The question here is at which pressure the Poisson's ratio of SiC (zinc blende) reaches 0.177, within 0.001, and we answer it with PBEsol calculations in Quantum ESPRESSO 7.5. Keep in mind, though, that runs are possible at 0, 2, 4 and 8 GPa and nowhere in between.

We start at 0 GPa, which gives 0.171.

An extreme setting was tried first, and its value is too low. The search therefore moves to the remaining side, starting with 2 GPa, which yields 0.177. That does it: at 2 GPa we get 0.177, which meets the target of 0.177, after two runs.